The share of Ga replaced by Al at which the formation energy of Ga3Sb3As4P2 (Cm) equals -0.11 eV/atom, to within 0.01 eV/atom, is found by calculations in MACE with MACE-MPA-0. The set of settings for which results can be obtained is limited to 0, 33.3, 66.7 and 100 %.

Starting at 100 % gives -0.13 eV/atom.

The first run, made at the end of the available range, gave too low a value. This leaves the settings on one side only. Of these, 66.7 % is next, and it yields -0.11 eV/atom.

The tolerance is met, so no further run is needed.